Using GPAW 26.7.0 with PBEsol, we calculate the formation energy of 17 crystals that contain hafnium, one at a time, until one reaches −0.841 eV/atom within 0.100 eV/atom. The table below lists the mean nearest-neighbour distance for every candidate, taken from earlier calculations.

```
candidate           mean nearest-neighbour distance (Å)
Hf2TiVO8 (Cm)                                     1.890
ZrHf3S8 (I-42m)                                   2.498
HfMoCO (P3m1)                                     2.211
Hf2BO (R-3m)                                      2.320
ZrHfCo4Si4 (C2/m)                                 2.350
CaHfNi4Si4 (C2/m)                                 2.381
HfTi5N6 (P-6m2)                                   2.128
CsLaHf2Se6 (P-6m2)                                2.816
Zr2HfGeO8 (I-42m)                                 1.947
ScHfB4 (Immm)                                     2.036
Hf2TiMoC4 (C2/m)                                  2.205
Ba2ZrHfO6 (P4/mmm)                                2.259
ZrHfIn6 (I4mm)                                    3.020
HfTiSn2O6 (Fm-3m)                                 2.134
ScZr3HfAlN2 (P3m1)                                2.453
HfMnSi2 (Pmn2_1)                                  2.444
MgHfO3 (Cmce)                                     2.061
```

For crystals that contain hafnium, earlier results suggest that the formation energy is mostly higher where the mean nearest-neighbour distance is larger, and the search follows this trend. The first result, for HfMnSi2, is −0.586 eV/atom. The result is above the target. Next is CaHfNi4Si4, with a smaller mean nearest-neighbour distance of 2.381 Å, giving −0.739 eV/atom. The value is above the target. The next candidate should have a smaller mean nearest-neighbour distance. ZrHfCo4Si4 has 2.350 Å, and it gives −0.851 eV/atom. This is the crystal we were after, which completes the search.